We want to find the biaxial strain in the (001) plane at which the volume per atom of CoNiSiGe (P2_1) comes to 12.05 Å³, to within 0.02 Å³, using PBE calculations in VASP 6.6.1. Only the settings -2, -1, 0, +1 and +2 % are available for runs.

Our first calculation was done at 0 %. It gives 11.95 Å³.

Our current value was too low. Physics helps here: stretching a crystal usually gives it more volume. That fixes the side of the next setting, +2 %, and the run there gave 12.18 Å³.

From a linear estimate through the last two points, the target lies near +0.9 %. We ran the closest available setting, +1 %, and obtained 12.06 Å³.

That result falls inside the tolerance, and the search ends after three runs.